Calculations with rev-vdW-DF2 in CP2K were used to find the biaxial strain in the (001) plane giving Si3GeO8 (Cmmm) a minimum direct gap of 3.94 eV, within 0.01 eV. The crystal structures had been relaxed with PBEsol beforehand. Runs were possible only at the following settings: -0.8, 0, +0.8 and +1.6 %.

A first run at 0 % gave 3.84 eV.
The value was too low. With only one run, the direction was unknown, so a second run followed at +1.6 %, giving 3.67 eV.
From the last two runs, a linear estimate pointed to about -0.94 %. At -0.8 %, the nearest setting available, the result was 3.94 eV.
This was within the tolerance, and the search ended after three runs.